**Choosing the thickness of a film with (100) faces for a set surface energy in BeAg2SnSe4 (I-4)**

The question is which thickness of a film with (100) faces brings the surface energy of BeAg2SnSe4 (I-4) to 0.660 J/m² within 0.003 J/m². It is answered by runs with PBEsol in the unnamed code. Runs are possible only at 5.9, 8.8, 11.8 and 14.7 Å.

The first run, at 11.8 Å, gives 0.652 J/m².

The result is too low, and one run cannot show the direction. So the next run is at 8.8 Å, which gives 0.613 J/m².

The direction was wrong, so the next run is at 14.7 Å, on the other side. It gives 0.659 J/m².

This is within the tolerance of the target. The search ends with three runs in total.